Calculations with PET-OMAD-S in UPET are used to find the share of Cu replaced by Zn at which the formation energy of SrCu5 (P6/mmm) comes to -0.2178 eV/atom, within 0.0060 eV/atom. The choice is limited to 0, 40, 60, 80 and 100 %, since these are the only settings at which runs can be made.

The result of the first run, at 40 %, is -0.1322 eV/atom.

This is too high. With only one run, the direction is not yet known, so a second run is made at 0 %. It gives -0.0410 eV/atom.

A linear estimate from the last two results places the target near 78 %, so the next run is at 80 %, the closest setting. It gives -0.1995 eV/atom.

Moving on in the same direction, the next run at 100 % gives -0.2155 eV/atom.

Since this falls within the tolerance, the search is complete after four runs.